### Adjusting thickness of a film with (010) faces to reach a set electron affinity for CsRbSiI5Br (Imm2)

At which thickness of a film with (010) faces does the electron affinity of CsRbSiI5Br (Imm2) reach 5.30 eV, within 0.04 eV? This is answered with PBEsol calculations in GPAW. The accessible settings are limited to 4, 7.9, 11.9 and 15.9 Å, and no intermediate values can be run.

At 7.9 Å, the first run gives 4.97 eV. A second run at 11.9 Å is needed, as the value is too low and one point does not show the direction. It gives 5.20 eV.

The last step went the right way but not far enough, so the next run is at 15.9 Å, further on. It gives 5.29 eV. With 5.29 eV, the run at 15.9 Å meets the target. In total, three runs were made.